This section reports on a search for the thickness of a film with (10-10) faces at which Ge3C (P6_3mc) attains a density of states near the Fermi level of 0.246 states/eV per atom, with a tolerance of 0.010 states/eV per atom. All runs use LDA in SIESTA. All calculations start from structures that had previously been relaxed with PBEsol. It should be noted that results can be obtained only at 6.2, 9.3, 12.5 and 15.6 Å.

The initial run was made at 6.2 Å and produced 0.469 states/eV per atom. The first run used the setting at one end of the range, and its value came out too high. That leaves only the settings on one side, so 12.5 Å is tried next. It gives 0.252 states/eV per atom. The search is therefore complete, having required two runs in total.